Picking a crystal with a set minimum direct gap from crystals that contain nitrogen

Among 13 crystals that contain nitrogen, which one reaches a minimum direct gap of 2.29 eV, within 0.20 eV? Candidates are calculated one by one with G0W0@PBE in VASP 6.6.1. For the structures themselves, a prior relaxation with PBEsol was used.

The table lists the known mean atomic mass for each candidate.

```
candidate   structure  mean atomic mass (u)
AlGa2N3          Immm                  34.7
Ga2InBN4         P3m1                  40.1
Al2InN3         P-3m1                  35.1
YScAlN3          Imm2                  33.8
Sr3PN           Pm-3m                  61.6
GaNO4             I-4                  24.6
Mg2SiGeN4         I-4                  25.7
ScGa2N3          P3m1                  37.7
Al3Ga2InN6       P3m1                  34.9
NaSi2N3        Cmc2_1                  20.2
TiCdN2           R-3m                  47.1
Al5InN6          P3m1                  27.8
Sc4InN5          I4/m                  36.5
```

Among crystals that contain nitrogen, a higher mean atomic mass mostly goes with a smaller minimum direct gap, at least in earlier results. That is a useful guide here.

The first candidate is GaNO4, and its minimum direct gap comes out as 7.54 eV.

To bring the value down, Sr3PN is next, as its mean atomic mass is higher (61.6 u). The result is 1.06 eV.

Since the result is below the target, I picked TiCdN2, with a lower mean atomic mass of 47.1 u, and got 2.06 eV.

From a linear estimate, the target should be near a mean atomic mass of 43.8 u. Among the remaining crystals, Ga2InBN4 (40.1 u) is closest and gives 1.65 eV.

Here Ga2InBN4 breaks the rule of thumb, moving away from the target, so more than mean atomic mass matters. To bring the value up, Sc4InN5 is next, as its mean atomic mass is lower (36.5 u). The result is 2.46 eV.

It falls within the tolerance, so the crystal has been found.